For C (diamond), a volume per atom of 5.593 Å³ is targeted, with a tolerance of 0.010 Å³. The biaxial strain in the (001) plane is varied, and each setting is calculated with SCC-DFTB in DFTB+ 25.1. Only the settings -1.6, -0.8, 0, +0.8 and +1.6 % are accessible in the calculations.

The search begins at +1.6 %, which gives 5.777 Å³. The last result was too high. The correction follows from the fact that stretching a crystal usually gives it more volume. The next run was made at 0 %. This gave 5.629 Å³. The last step went the right way but not far enough. The next run is at -0.8 %, further on. It gives 5.556 Å³. Between the neighbouring settings -0.8 % and 0 %, the result passes the target of 5.593 Å³. Neither of the two results is close enough to count. The closest is the one for 0 %, at 5.629 Å³. The target would be reached at about -0.39 % if the result varied linearly between them.

The table below lists every run described above, in the order in which it was made.

```
strain (%),volume per atom (Å³)
1.6,5.777
0,5.629
-0.8,5.556
```